Using PBE in GPAW, we look for the pressure at which the volume per atom of AlGaSbAs (R3m) equals 26.75 Å³ to within 0.06 Å³. The choice is limited to 0, 1, 2 and 3 GPa. Runs at other settings are not possible.

The first run, at 2 GPa, gives 25.84 Å³. The result so far is too low, and pressure lowers the volume per atom. On that basis the search continues with 1 GPa, which returns 26.26 Å³. The last two points, joined by a straight line, suggest about −0.2 GPa. We take the nearest available setting, 0 GPa, which gives 26.72 Å³. This is within the tolerance, so the search ends here.